Crystals of four elements screened for band gap

We calculate the band gap of 12 crystals of four elements one after the other with r2SCAN0 in VASP 6.6.1, until a value lies within 0.100 eV of 4.760 eV. Lattice parameters and atomic positions were fixed at the values from an LDA relaxation. The mean atomic mass of each candidate is known in advance:

\begin{tabular}{lr}
\hline
candidate & mean atomic mass (u) \\
\hline
HfTiPb2O6 (P4mm) & 74 \\
Ba2HfSi2O8 (P4bm) & 49 \\
Li2TaVO6 (C2/m) & 34 \\
Mg2ZrGeO6 (R3) & 31 \\
Mg2HfGeO6 (R3) & 40 \\
TiSnPb2O6 (P4mm) & 68 \\
ZrTiPb2O6 (I4mm) & 65 \\
Li2TaNbO6 (C2/m) & 38 \\
La2ScAlO6 (P4/mmm) & 45 \\
LiLa4AgO8 (Cmmm) & 57 \\
ZrTiPb2O6 (P4mm) & 65 \\
Ba2ZrTiO6 (Fm-3m) & 51 \\
\hline
\end{tabular}

For crystals of four elements, earlier results indicate that the band gap is mostly smaller where the mean atomic mass is higher. The choice of candidates follows this trend. We start with HfTiPb2O6: 3.867 eV. Too low. Next is ZrTiPb2O6 (I4mm), whose mean atomic mass is lower at 65 u. Result: 4.697 eV. With this result the crystal in question is found, after two runs.